Among 13 crystals that contain aluminium, we seek a transverse speed of sound of 3.732 km/s, within 0.080 km/s. Each trial is one SevenNet-l3i5 calculation in SevenNet.

Below, mean nearest-neighbour distance for each candidate, taken from earlier calculations.

<table>
<tr><th>candidate</th><th>structure</th><th>mean nearest-neighbour distance (Å)</th></tr>
<tr><td>AlGa4SbP4</td><td>Cm</td><td>2.405</td></tr>
<tr><td>Al2Cu2Ag</td><td>R3m</td><td>2.626</td></tr>
<tr><td>Al4As3P</td><td>Cm</td><td>2.431</td></tr>
<tr><td>AlAgTeS</td><td>P1</td><td>2.455</td></tr>
<tr><td>AlB5P6</td><td>Cm</td><td>1.986</td></tr>
<tr><td>La3AlO6</td><td>R32</td><td>2.148</td></tr>
<tr><td>Y6Al2O</td><td>Fm-3m</td><td>2.580</td></tr>
<tr><td>RbAlSiO4</td><td>P6_3</td><td>1.861</td></tr>
<tr><td>Al2Ga2InSb5</td><td>C2</td><td>2.706</td></tr>
<tr><td>La2ScAlO6</td><td>R-3</td><td>2.048</td></tr>
<tr><td>LaAl2Pb2</td><td>P-3m1</td><td>2.950</td></tr>
<tr><td>AlGa5P3N3</td><td>Cm</td><td>2.059</td></tr>
<tr><td>Y4AlN5</td><td>R-3m</td><td>2.369</td></tr>
</table>

For crystals that contain aluminium, earlier results show that those with a larger mean nearest-neighbour distance mostly have a lower transverse speed of sound, so the choice follows mean nearest-neighbour distance.

First, LaAl2Pb2. Its transverse speed of sound comes out as 1.475 km/s. Since the value is too low, Y4AlN5 follows, its mean nearest-neighbour distance being smaller at 2.369 Å. It yields 3.706 km/s. This crystal meets the tolerance and ends the search.